For WMoTe4 (P-6m2), I searched for the pressure that gives a mean nearest-neighbour distance of 2.696 Å, within 0.001 Å. The runs used r2SCAN+rVV10 in VASP. I can only run it at 0, 1.5, 3, 4.5 and 6 GPa.

At 0 GPa, the first result is 2.725 Å. Right now the value is too high. Since pressure usually brings the atoms closer together, I moved to 1.5 GPa. The value there is 2.717 Å. Drawing a straight line through the last two points puts the target near 5.4 GPa. The nearest setting I can use is 6 GPa. It gives 2.696 Å. This is close enough to 2.696 Å. The search ends after three runs.